We want the lattice parameter a of CoRuSi4 (R-3m) at 3.6869 Å, within 0.0070 Å, and need the pressure that gets us there. Method: PBE, program: CP2K 2026.2. The available settings are limited to 0, 5, 10 and 20 GPa, and the answer must be sought among these.

The first run, at 0 GPa, gives 3.7572 Å.

The value so far is too high. Since pressure usually shortens the lattice parameters, the next run uses 10 GPa, which gives 3.6829 Å. Close enough to 3.6869 Å, so we're done.